Goal: which of 15 crystals of space group R-3c has a refractive index of 1.542, within 0.050? Refractive index calculated one candidate at a time, with PBEsol in VASP 6.6.1. Each candidate already has a calculated band gap. The values are below.

| candidate | band gap (eV) |
|---|---|
| YAlO3 | 5.036 |
| AlH3 | 2.387 |
| ScBO3 | 4.231 |
| TaAgO3 | 1.712 |
| AlF3 | 7.783 |
| LiPO3 | 3.669 |
| LiNO3 | 3.034 |
| LaYO3 | 4.275 |
| ScBS3 | 1.252 |
| ScBSe3 | 0.825 |
| CsSrF3 | 6.393 |
| Ga2O3 | 2.670 |
| SrSnO3 | 1.869 |
| CaCO3 | 4.999 |
| YGaO3 | 4.078 |

Among crystals of space group R-3c, earlier results link a larger band gap to a lower refractive index in most cases. The choice follows this. Started with AlF3. Got 1.407. This is below the target, so a crystal with a smaller band gap is next: CsSrF3, with 6.393 eV. It gives 1.515. This is the one. We stop here.